Which of 10 crystals that contain sodium has a minimum direct gap of 4.3 eV, to within 0.1 eV? We calculate the minimum direct gap with PBEsol+D3(BJ) in SIESTA, one candidate at a time. Below is the mean nearest-neighbour distance of each candidate, taken from earlier calculations.

| candidate | structure | mean nearest-neighbour distance (Å) |
|---|---|---|
| Na2S | rutile | 2.644 |
| NaBr | rock salt | 2.906 |
| NaTlO2 | R-3m | 2.337 |
| NaCl | rock salt | 2.756 |
| NaLiBi2O6 | R3 | 2.115 |
| Na3LiS4 | P3m1 | 2.471 |
| NaCdHBr2 | Pmmm | 2.498 |
| NaCdF3 | cubic perovskite | 2.350 |
| NaZnHBr2 | Pmmm | 2.379 |
| Na2S | antifluorite | 2.776 |

Among crystals that contain sodium, a larger mean nearest-neighbour distance has mostly gone together with a larger minimum direct gap in earlier results, and this guides our choice.

1. Our first candidate, NaTlO2, has a minimum direct gap of 0.8 eV.
2. Since we are below the target, we choose a crystal with a larger mean nearest-neighbour distance. NaBr, at 2.906 Å, gives 4.4 eV.

That is close enough to the target of 4.3 eV, so this crystal is our answer.